Finding the strain along a shortest lattice vector under uniaxial stress that gives TiBr2 (single layer) a wanted minimum direct gap

We want the minimum direct gap of TiBr2 (single layer) to be 0.42 eV, within 0.01 eV, and vary the strain along a shortest lattice vector under uniaxial stress to get there. The calculations use r2SCAN in GPAW 26.7.0. Only the following settings can be run: -1.2, 0, +1.2 and +2.4 %.

A first calculation at 0 % gives 0.48 eV.

That is higher than wanted, but from one run the direction is unclear. A run at -1.2 % gives 0.54 eV.

Drawing a straight line through the last two points puts the target near +1.2 %. We run at +1.2 %, the closest setting, and get 0.42 eV.

This is within the tolerance, so the search stops here.